The question is at which biaxial strain in the (001) plane the volume per atom of IrWO5 (Amm2) reaches 12.693 Å³, within 0.030 Å³. Calculations with PBEsol in CP2K answer it. No runs can be made at settings other than -1.6, -0.8, 0, +0.8 and +1.6 %.

A first run at 0 % gives 12.834 Å³. The last result was too high. It follows from physics that stretching a crystal usually gives it more volume. The search accordingly proceeds to -0.8 %. The run gives 12.674 Å³. This matches the target of 12.693 Å³ closely enough. The search ends. Interpolating between the runs gives about -0.705 % for exactly 12.693 Å³.